Aim: find the biaxial strain in the (0001) plane at which Mo6SbS8 (R-3) has a density of 5.78 g/cm³, within 0.03 g/cm³, using PBEsol in the unnamed plane-wave code. Runs are possible only at 0, +1.5, +3 and +4.5 %.

The search starts at +3 %, which gives 5.70 g/cm³. Stretching a crystal usually lowers its density. With the current value too low, the next setting is +1.5 %, which yields 5.83 g/cm³. Between the neighbouring settings +1.5 % and +3 % the result crosses the target 5.78 g/cm³, yet both miss the tolerance. +1.5 % is the closest, at 5.83 g/cm³, and a straight line between the two results meets the target at roughly +2.1 %.